Tuning the minimum direct gap of LaAlO3 (cubic perovskite) by shear strain between [001] and [110]

We ask at which shear strain between [001] and [110] the minimum direct gap of LaAlO3 (cubic perovskite) reaches 3.474 eV, within 0.008 eV. PBEsol calculations in VASP answer this. Calculations are available only at 0, +1.12, +2.25 and +3.38 %.

The first run, at +2.25 %, gives 3.419 eV. The value lies below the target. A second run, at +1.12 %, gives 3.474 eV and shows the direction. This is within the tolerance of the target, so the search stops.